Target: a minimum direct gap of 2.7 eV, within 0.1 eV. Candidates: 10 crystals that contain sulfur. I calculate them one by one with SCAN, in VASP. The geometries come from an earlier r2SCAN relaxation.

The mean atomic mass of each candidate is already known:

```
candidate,structure,mean atomic mass (u)
NaLiH2S2,Pm,16.01
TiPbSO2,P4/mmm,63.83
Mg2PbS3,P-3m1,58.66
KAlTeS,Pmm2,56.44
Ge2As2Te4S,Cm,93.06
MoTeS,R3m,85.20
ZnS,P6_3mc,48.72
InS,Pnnm,73.44
Zn2TeS,R3m,72.60
CdPb4Te4S,R3m,148.37
```

Earlier results for crystals that contain sulfur show that those with a higher mean atomic mass mostly have a smaller minimum direct gap. I use this to choose candidates.

I begin with KAlTeS and get a minimum direct gap of 0.7 eV. That is below the target. Next is NaLiH2S2, with a lower mean atomic mass of 16.01 u. Result: 3.8 eV. Too high. Moving to a higher mean atomic mass, the next choice is ZnS (48.72 u), which yields 2.7 eV. This crystal fits, which ends the search.